**Screening crystals of space group C2/m by electronic permittivity**

This exercise looks for an electronic permittivity of 8.571, within 0.200, among 9 crystals of space group C2/m. Candidates are run one after the other with r2SCAN+D3(BJ)-ATM in the unnamed code.

Previous calculations provide the band gap of each candidate. The table lists them.

| candidate | band gap (eV) |
|---|---|
| Nb2O5 | 2.7 |
| Sr4TiSnO8 | 3.7 |
| Sc4InN5 | 1.1 |
| Sc4AlN5 | 0.6 |
| Y2InCu3O6 | 2.2 |
| BaC2 | 2.4 |
| AlCl3 | 5.9 |
| ZnCd2C3N6 | 2.7 |
| CaC2 | 2.6 |

Earlier results for crystals of space group C2/m suggest a rule. Those with a larger band gap mostly show a lower electronic permittivity, and this steers the choice.

First we calculate Y2InCu3O6: the electronic permittivity is 4.774. The result falls short of the target. We pick a crystal with a smaller band gap, Sc4AlN5 at 0.6 eV, and obtain 8.776. The last two results, joined by a straight line, point to a band gap near 0.7 eV. Running Sc4InN5, whose band gap of 1.1 eV is the nearest among those left, gives 8.641. With this result the target of 8.571 is met, and the search among the crystals is complete.